At which biaxial strain in the (001) plane does the band gap of PtS (P4_2/mmc) reach 0.574 eV, within 0.010 eV? This is answered with r2SCAN+rVV10 calculations in VASP. The accessible settings are limited to -4.5, -3, -1.5 and 0 %, and no intermediate values can be run.

Starting at 0 %, the result is 0.707 eV.

With the first run at the end of the available range and its result too high, all remaining candidates lie on one side. -3 % is tried next and gives 0.575 eV.

This meets the target of 0.574 eV within the tolerance, and no further runs are needed after two runs.